A target Young's modulus among crystals of space group P31m

One of 15 crystals of space group P31m is to be found whose Young's modulus is 157.01 GPa, to within 6.00 GPa. MACE-MPA-0 calculations in MACE treat one candidate at a time. Table: volume per atom for each candidate, from earlier calculations.

```
candidate,volume per atom (Å³)
GePb6C5,20.8
Mg2Zn9SnO12,12.9
Si3GePb2C6,13.7
Zn2Be3CdTe3Se3,24.3
Ga3B2SbAs3N3,15.4
Na2SO,17.9
Mg2Zn3CdO6,13.0
Si5Ge4Sn3,24.9
AlGa5N6,11.5
Al3B3SbP2N3,12.7
Zn6Te5O,25.7
Al3GaIn2P6,22.6
SiSn5C6,15.3
Mg2Zn3CdS6,22.2
MgZn3Cd2S6,22.6
```

Since earlier results for crystals of space group P31m mostly pair a larger volume per atom with a lower Young's modulus, the search is guided by the volume per atom.

Starting with Si3GePb2C6, the calculation gives 211.34 GPa. Too high, so next a crystal with a larger volume per atom: Na2SO, at 17.9 Å³. It gives 40.55 GPa. Drawing a straight line through the last two results gives a volume per atom of about 15.0 Å³. The closest remaining crystal is SiSn5C6, at 15.3 Å³, with 157.32 GPa. With this result the target 157.01 GPa is met, and this crystal is the answer.